At which pressure would the lattice parameter c of Lu2ScAlO6 (I4/m) come to 7.5624 Å, within 0.0030 Å? This was determined by PBEsol calculations in VASP. Calculations could be carried out only at 0, 3, 6 and 9 GPa.

At 0 GPa, the first run gave 7.5819 Å.

Because pressure usually shortens the lattice parameters, a result that was too high indicated which side to search next. The workflow ran 3 GPa and obtained 7.5637 Å. This was within the tolerance of the target, and the search ended after two runs.